Progress report: biaxial strain in the (001) plane and the density of FeSbAs (Pmn2_1)

The aim of this search is the biaxial strain in the (001) plane that brings the density of FeSbAs (Pmn2_1) to 8.14 g/cm³ within 0.01 g/cm³. All runs use PET-OMAD-S in UPET. Runs are possible only at -1, -0.5, 0, +0.5 and +1 %, so the answer has to come from these settings.

I started at 0 %, which gives 8.21 g/cm³.

The value so far was too high. Since stretching a crystal usually lowers its density, I moved to +0.5 %, on the side this points to, and obtained 8.14 g/cm³.

With that, the target of 8.14 g/cm³ is met within the tolerance, after two runs in total.